With LDA in CP2K 2026.2, 12 crystals of four elements are calculated one at a time until a minimum direct gap within 0.1 eV of 2.7 eV is found.

For each candidate, the mean nearest-neighbour distance is already available from previous calculations, as follows.

| candidate | structure | mean nearest-neighbour distance (Å) |
|---|---|---|
| Mg3Hg3Te5Se | P3m1 | 2.74 |
| CdSiH2O4 | Pm | 1.39 |
| AlGa2SbAs2 | Cm | 2.46 |
| Al2InAs2P | I-4m2 | 2.44 |
| Sc2AlInN4 | C2/m | 2.14 |
| Na2Mg2CS | P4mm | 2.40 |
| MgZn3HgS5 | R3m | 2.33 |
| Cd6Te2SeS3 | Pmm2 | 2.59 |
| Rb2CdCl2F2 | P4/mmm | 2.52 |
| Al2GaInP4 | Pmm2 | 2.37 |
| Si2GeSn3N8 | Cm | 1.90 |
| Al2InSbP2 | I-4m2 | 2.45 |

The choice is guided by earlier results for crystals of four elements: in most of them, a larger mean nearest-neighbour distance is accompanied by a smaller minimum direct gap.

Candidate 1: Na2Mg2CS. Result: 1.1 eV. This is too low, so a crystal with a smaller mean nearest-neighbour distance is taken next: Si2GeSn3N8, with 1.90 Å. It gives 1.4 eV. Below target. Next: CdSiH2O4, smaller mean nearest-neighbour distance (1.39 Å). Result: 2.7 eV. This is the crystal that was sought, and the search ends.